Candidates from crystals that contain antimony with a target density

To find which of 9 crystals that contain antimony reaches a density of 6.561 g/cm³ within 0.100 g/cm³, the density is calculated for one candidate after another with PBEsol in VASP.

The mean atomic mass of each candidate is already known and is listed below.

```
candidate    structure  mean atomic mass (u)
NaLi2LaSb2       P-3m1                 69.88
MgSiSbN           P3m1                 47.04
Ga4SbN3          P-43m                 55.33
Cd4SbBr2N        I-4m2                 93.15
AlGa4Sb3As2        R3m                 82.10
TiSbO3            P4mm                 43.52
Sb2S5             C2/m                 57.69
BaCd2Sb2        Cmc2_1                121.13
Al6SbAsP4           Cm                 40.21
```

In earlier results for crystals that contain antimony, the density is mostly higher when the mean atomic mass is higher. This is used to choose the next candidate.

For Al6SbAsP4, the first candidate, the density comes out as 3.017 g/cm³. To bring the value up, Cd4SbBr2N is taken next, with a higher mean atomic mass of 93.15 u. It gives 6.593 g/cm³. The target value 6.561 g/cm³ is met by this crystal, and the search stops.